## Finding the biaxial strain in the (001) plane at which TiWO5 (Pmn2_1) has the desired minimum direct gap

This search concerns TiWO5 (Pmn2_1): which biaxial strain in the (001) plane brings its minimum direct gap to 2.110 eV, within 0.050 eV? Each run is a calculation with r2SCAN in VASP 6.6.1. Only the settings -2.4, -1.2, 0, +1.2 and +2.4 % are available for runs.

At -2.4 %, the first calculation yields 1.260 eV. The first value, obtained at the extreme setting, falls short of the target. Only one side is left open, and the next run, with 0 %, gives 1.833 eV. The last two runs, joined by a straight line, point to about +1.2 %. At +1.2 %, the nearest setting available, the result is 2.089 eV. The result lies within the tolerance of the target value, so the search is complete after three runs.